## On the strain along [0001] under uniaxial stress required for a given uniaxial stress of ScAlGaInO6 (R3)

Calculations with LDA, performed in the unnamed plane-wave code, are used to determine the strain along [0001] under uniaxial stress at which ScAlGaInO6 (R3) attains a uniaxial stress of 3.8 GPa, to within 0.4 GPa. The set of settings at which calculations were possible is limited to -1.5, -0.75, +0.75 and +1.5 %.

At −1.5 %, the initial run yields −3.6 GPa. Given that the present result is too low, and given that more stretching needs more tensile stress, the appropriate next setting is +0.75 %. It gives 1.8 GPa.

A linear estimate from the last two runs places the target near +1.58 %. The closest setting that can be used is +1.5 %, and there the value is 3.6 GPa. Since this agrees with the target of 3.8 GPa to within the tolerance, the search concludes after three runs.